### Search over biaxial strain in the (001) plane for a target mean nearest-neighbour distance in LaCo2Ge2 (I4/mmm)

For LaCo2Ge2 (I4/mmm), the biaxial strain in the (001) plane is adjusted until the mean nearest-neighbour distance comes to 2.474 Å, within 0.001 Å. The mean nearest-neighbour distance is calculated with PET-OMAD-S in UPET. Runs are available only at -2.25, -1.5, -0.75 and 0 %.

Starting at 0 %, the calculation gives 2.484 Å. The last result was too high. The next setting was chosen on the side indicated by a known effect. That effect is that stretching a crystal usually moves its atoms apart. With −1.5 %, the value is 2.467 Å. From a straight line through the last two runs, the target lies at about −0.88 %. At −0.75 %, the nearest setting, the result is 2.474 Å. No further runs are needed. The tolerance is met.